A target minimum direct gap among crystals of two elements

Using VASP 6.6.1 at the TM level, we looked for a crystal among 9 crystals of two elements whose minimum direct gap is 1.13 eV, within 0.20 eV, one calculation at a time. Before the calculations, the structures were relaxed using r2SCAN+rVV10. Known values of the mean atomic mass for the candidates are as follows.

| candidate | mean atomic mass (u) |
|---|---|
| WSe2 (R3m) | 113.9 |
| PbO (P4/nmm) | 111.6 |
| WTe2 (R3m) | 146.3 |
| WS2 (R3m) | 82.7 |
| PtS2 (P6_3mc) | 86.4 |
| PbS (rock salt) | 119.6 |
| CO2 (Pa-3) | 14.7 |
| CO2 (rutile) | 14.7 |
| GeSe (Pnma) | 75.8 |

Earlier results for crystals of two elements suggest that the minimum direct gap is mostly smaller where the mean atomic mass is higher, and the search uses this as a guide.

1. For WS2, the first candidate, the minimum direct gap is 1.87 eV.
2. The result is above the target, so we moved to PtS2, whose mean atomic mass is higher at 86.4 u. It gives 1.16 eV.

So this is the one, and the search is complete after two runs.